# The isotropic strain at which Ti (hcp) reaches a set shortest interatomic distance

The shortest interatomic distance of Ti (hcp) depends on the isotropic strain. The aim is a value of 2.881 Å, within 0.006 Å. The runs use PBEsol in the unnamed code. Calculations are available only at -3, -2.5, -2, -1.5, -1, -0.5, 0, +0.5, +1, +1.5, +2 and +2.5 %.

The first run is at +2 %. It gives 2.899 Å.

A result that is too high calls for a change of setting. The change is chosen because stretching the lattice lengthens the bonds. 0 % is taken next. It yields 2.843 Å.

A linear estimate gives about +1.36 %. The run is made at +1.5 %, as close as the settings allow. The result is 2.885 Å.

This is within the tolerance. The search ends here.